The aim is to find the biaxial strain in the (0001) plane at which Si3Ge (R3m) has a density of 3.17 g/cm³, to within 0.01 g/cm³. Calculations were performed with LDA using CP2K. The search is restricted to the computed settings, namely -1.5, -0.75, 0, +0.75 and +1.5 %.

The first run, at -1.5 %, gives 3.32 g/cm³. As stretching a crystal usually lowers its density, and the value obtained so far was too high, the search continued with -0.75 %. The result was 3.28 g/cm³.

A straight line through the last two runs reaches the target at about +1.31 %. The nearest available setting is +1.5 %, which gives 3.17 g/cm³. The search therefore ends, having required three runs in total.